Finding a crystal with a chosen minimum optical phonon frequency among crystals of three elements

Out of 15 crystals of three elements, I looked for one with a minimum optical phonon frequency of 124.0 cm⁻¹, within 7.0 cm⁻¹. Each candidate was calculated in turn using HISS in the unnamed plane-wave code.

The following table shows the bulk modulus of each candidate, which was obtained in earlier calculations.

```
candidate  structure  bulk modulus (GPa)
LaCuO2      P6_3/mmc               111.8
ZnCd3Te4        P3m1                44.2
TiAlPt2       P4/mmm               219.4
TaNbW2       Heusler               270.9
Y2C3N6          C2/m               112.9
Ti2VC3          Immm               316.8
V6GeSn          Pm-3               206.9
In3BN4         P-43m               199.0
BaMgGa3        I-4m2                47.5
Y3ScO          Pm-3m                69.0
Al2CuIr      Heusler               189.2
HfTi2C3         Immm               273.3
Mg2Sc6O        Fm-3m                66.2
Mg2Sc6N        Fm-3m                66.2
Be4CdTe5       I-4m2                58.2
```

Among crystals of three elements, previous results show that the minimum optical phonon frequency is mostly higher where the bulk modulus is higher, so the choice was guided by the bulk modulus.

First, ZnCd3Te4 was calculated, and the result is 27.2 cm⁻¹. The result falls short of the target, so Al2CuIr was chosen for its higher bulk modulus (189.2 GPa). It gives 121.6 cm⁻¹. The result is within the tolerance of the target, which means this is the crystal being looked for. The search took two runs.